This search aimed to find, among 17 crystals that contain sulfur, one whose bulk modulus came within 1 GPa of 61 GPa. Each candidate was calculated in turn with Stillinger-Weber using LAMMPS.

For each candidate, the mean nearest-neighbour distance from earlier calculations is collected in the table below.

<table>
<tr><th>candidate</th><th>structure</th><th>mean nearest-neighbour distance (Å)</th></tr>
<tr><td>CdHg2S3</td><td>I-4m2</td><td>2.5321</td></tr>
<tr><td>Zn3Hg3TeSe3S2</td><td>P31m</td><td>2.4724</td></tr>
<tr><td>Cd3SeS2</td><td>Imm2</td><td>2.5420</td></tr>
<tr><td>Zn4TeSeS2</td><td>P-42m</td><td>2.4252</td></tr>
<tr><td>CdS</td><td>zinc blende</td><td>2.5266</td></tr>
<tr><td>Cd3HgTe3S</td><td>Pmm2</td><td>2.6695</td></tr>
<tr><td>Cd2SeS</td><td>I-42d</td><td>2.5558</td></tr>
<tr><td>Zn7CdTeSe3S4</td><td>Pm</td><td>2.4158</td></tr>
<tr><td>CdHgSeS</td><td>Pmm2</td><td>2.5600</td></tr>
<tr><td>Zn2Cd3HgS6</td><td>P3m1</td><td>2.4286</td></tr>
<tr><td>ZnHg4Se3S2</td><td>Imm2</td><td>2.5012</td></tr>
<tr><td>ZnCd3Te3S</td><td>R3m</td><td>2.5682</td></tr>
<tr><td>Zn3Hg3SeS5</td><td>P3m1</td><td>2.4014</td></tr>
<tr><td>Cd4Hg4TeSe4S3</td><td>R3m</td><td>2.5825</td></tr>
<tr><td>Zn8TeSe2S5</td><td>Pm</td><td>2.3902</td></tr>
<tr><td>Cd3TeS2</td><td>I-4m2</td><td>2.5861</td></tr>
<tr><td>Zn2Cd2HgSe4S</td><td>Cm</td><td>2.4923</td></tr>
</table>

For crystals that contain sulfur, a larger mean nearest-neighbour distance had mostly coincided with a lower bulk modulus in earlier results, so candidates were selected with this in mind.

The search began with Cd3HgTe3S, which gave 48 GPa.

The value fell short of the target, and Cd4Hg4TeSe4S3, whose mean nearest-neighbour distance of 2.5825 Å was smaller, was calculated next. It gave 54 GPa.

From the last two results, a straight line suggested a mean nearest-neighbour distance of about 2.4810 Å. Among those left, Zn3Hg3TeSe3S2 was nearest at 2.4724 Å, and its result was 66 GPa.

A straight line through the last two results placed the target at a mean nearest-neighbour distance of about 2.5183 Å. Of the remaining candidates, CdS came nearest, with 2.5266 Å, and gave 61 GPa.

The search therefore ended with this crystal, which came within the tolerance of the target.